## Determination of the share of S replaced by Se at which Li2S (antifluorite) attains a specified heat capacity at 300 K

For Li2S (antifluorite), runs with PBEsol in VASP 6.6.1 were used to locate the share of S replaced by Se that gives a heat capacity at 300 K of 22.05 J/(K·mol of atoms) ± 0.05 J/(K·mol of atoms). Results exist for the settings 0, 25, 50, 75 and 100 % only. Intermediate settings were not computed.

Starting at 25 %, the value obtained is 21.55 J/(K·mol of atoms). Being too low, the result calls for a second run. With no direction known from one run, 0 % is chosen, giving 21.26 J/(K·mol of atoms). A linear estimate from the last two results places the target near 68 %. The closest setting, 75 %, gives 22.04 J/(K·mol of atoms). With this result the target of 22.05 J/(K·mol of atoms) is met within the tolerance, and the search ends.